At which biaxial strain in its plane does the film height of InS (single layer) come to 5.139 Å, within 0.007 Å? Calculations with PBEsol in GPAW are used to answer this. Calculations are available only at the following settings: 0, +0.8, +1.6 and +2.4 %.

The first setting tried is +1.6 %, and the value there is 5.087 Å. That falls short of the target, but one point alone does not indicate which way to go. A second run at 0 % gives 5.155 Å. The target lies between the results at 0 % and +1.6 %, so the next run is at +0.8 %, between the two. It gives 5.121 Å. Here the search finishes with no setting inside the tolerance. The results for 0 % and +0.8 %, which sit next to each other among the available settings, bracket the target of 5.139 Å. The nearest result is that of 0 %, 5.155 Å, and a linear estimate puts the target at about +0.38 %.